# Tuning the density of Ti4Al3Ga (Pmmm) through the share of Ti replaced by Zr

For Ti4Al3Ga (Pmmm), we search for the share of Ti replaced by Zr that gives a density of 4.46 g/cm³, within 0.06 g/cm³, using MACE-MPA-0 as implemented in MACE 0.3.16. We compute this quantity only at 0, 25, 50, 75 and 100 %.

Starting at 50 %, we obtain a value of 5.05 g/cm³.

Being too high, this result needs a second run to indicate the direction. At 75 %, we obtain 5.32 g/cm³.

We reverse direction and run at 25 %, because the last step led away from the target, and obtain 4.77 g/cm³.

Since the step points in the right direction but is too small, the next run is at 0 %. It yields 4.44 g/cm³.

This run satisfies the tolerance and completes the search.

The runs appear below in the sequence in which we performed them.

| share replaced (%) | density (g/cm³) |
|---|---|
| 50 | 5.05 |
| 75 | 5.32 |
| 25 | 4.77 |
| 0 | 4.44 |